**Matching a required ionisation energy within a set of single layers that contain oxygen**

One candidate at a time, PBE calculations in SIESTA give the ionisation energy of 10 single layers that contain oxygen, until one reaches 7.84 eV within 0.20 eV.

For each candidate, the mean nearest-neighbour distance is already known from earlier calculations:

| candidate | mean nearest-neighbour distance (Å) |
|---|---|
| GeSnSeO3 | 2.12 |
| SrBi2O4 | 2.19 |
| MgSn2O3 | 2.15 |
| Pb2SO | 2.65 |
| GeSnO4 | 2.01 |
| PbO | 2.38 |
| CdO | 2.24 |
| ZnSn2O3 | 2.16 |
| ZnWO4 | 1.87 |
| Pb4SO3 | 2.43 |

In single layers that contain oxygen, the ionisation energy is mostly lower when the mean nearest-neighbour distance is larger, as earlier results show. The search uses this trend to pick candidates.

The first candidate is ZnSn2O3, with an ionisation energy of 4.63 eV.

With the value too low, ZnWO4 follows, with a smaller mean nearest-neighbour distance of 1.87 Å. It yields 7.76 eV.

The value meets the target 7.84 eV within the tolerance, so this crystal is the result of the search.